## Finding the strain along [001] under uniaxial stress that gives Ba2TiSnO6 (P4/mmm) a target volume per atom

At which strain along [001] under uniaxial stress does the volume per atom of Ba2TiSnO6 (P4/mmm) reach 13.899 Å³, within 0.010 Å³? Calculations with PBE in GPAW 26.7.0 answer this. Calculations are available only at the following settings: -1.2, 0, +1.2 and +2.4 %.

The first run, at 0 %, gives 13.818 Å³. The value so far is too low. Since stretching a crystal usually gives it more volume, the next run moves to +2.4 %, which gives 13.984 Å³. From the last two runs, a linear estimate gives about +1.2 %. The closest available setting, +1.2 %, yields 13.900 Å³. The search is complete, since the result now meets the target of 13.899 Å³ within the tolerance. It used three runs.